The aim is to find, among 9 crystals that contain platinum, a crystal whose net spin moment per atom is 1.6 μB within 0.1 μB. We calculate one candidate after another, using PBE in VASP. We took the crystal structures as relaxed beforehand with PBEsol. The following table summarises what earlier calculations tell us about the density of states near the Fermi level of each candidate.

| candidate | structure | DOS within 0.2 eV of the Fermi level (states/eV per atom) |
|---|---|---|
| Co5CuPt2 | P3m1 | 0.88 |
| CoNiPt | Imm2 | 0.94 |
| Mn2NiPt | Cmmm | 0.59 |
| Fe4Co3Pt | P4/mmm | 0.72 |
| Ni5Pd2Pt | P4/mmm | 1.56 |
| FePt | R-3m | 0.75 |
| Mn2Ni5Pt | P4/mmm | 0.94 |
| Co2Ni5Pt | P4/mmm | 1.44 |
| Co3PtSiS2 | R-3m | 0.72 |

Among crystals that contain platinum, a higher density of states near the Fermi level has mostly gone together with a smaller net spin moment per atom in earlier results. This helps us decide which candidate to try. CoNiPt goes first, with a net spin moment per atom of 0.9 μB. Since this falls short, the next candidate should have a lower density of states near the Fermi level. We take Mn2NiPt, with 0.59 states/eV per atom, and get 2.1 μB. The straight line through the last two results meets the target at a density of states near the Fermi level of about 0.74 states/eV per atom, so FePt, with 0.75 states/eV per atom, comes next. It gives 1.6 μB. This crystal meets the target of 1.6 μB within the tolerance, which ends the search after three runs.